### Selecting among crystals of the WC type by minimum optical phonon frequency

Which of 9 crystals of the WC type has a minimum optical phonon frequency of 339.7 cm⁻¹, within 6.0 cm⁻¹? The minimum optical phonon frequency is calculated with PBEsol in SIESTA, one candidate at a time. Earlier calculations give the mean nearest-neighbour distance for every candidate, as listed below.

```
candidate	mean nearest-neighbour distance (Å)
TaP	2.52
CdPb	3.29
HfTe	2.88
MgPb	3.25
AgSn	2.98
ZnPb	3.00
MgZn	2.84
PtMo	2.76
HgPb	3.23
```

Earlier data on crystals of the WC type show that the minimum optical phonon frequency is mostly lower where the mean nearest-neighbour distance is larger. This holds for crystals of the WC type and directs the search.

The search starts with MgPb, which gives 85.2 cm⁻¹. Too low, so the search moves to a smaller mean nearest-neighbour distance. TaP, with 2.52 Å, gives 342.8 cm⁻¹. This crystal meets the target of 339.7 cm⁻¹, so the search stops here.